LDA calculations in FLEUR MaX-R8.1 are run on 10 crystals of space group R3m that contain selenium, one at a time, until one shows a band gap of 0.328 eV within 0.060 eV. Structure relaxation had been done beforehand with r2SCAN.

The mean atomic mass of each candidate is known in advance and given below.

| candidate | mean atomic mass (u) |
|---|---|
| ZnHgTeSe | 118 |
| Zn2TeSe | 84 |
| Sn4Se3S5 | 73 |
| ZnAlAsSe | 62 |
| ZnAlSeN | 46 |
| ZnAlSbSe | 73 |
| AlCdAsSe | 73 |
| Mg2TeSe | 64 |
| ZnAlPSe | 51 |
| CdPbTeSe | 132 |

Earlier results for crystals of space group R3m that contain selenium show that those with a higher mean atomic mass mostly have a smaller band gap. This guides the choice.

The search starts with ZnAlAsSe, which yields 1.208 eV. The last result is above the target, so Zn2TeSe follows, whose mean atomic mass of 84 u is higher. It yields 0.345 eV. This crystal is the one that was looked for, so the search ends after two runs.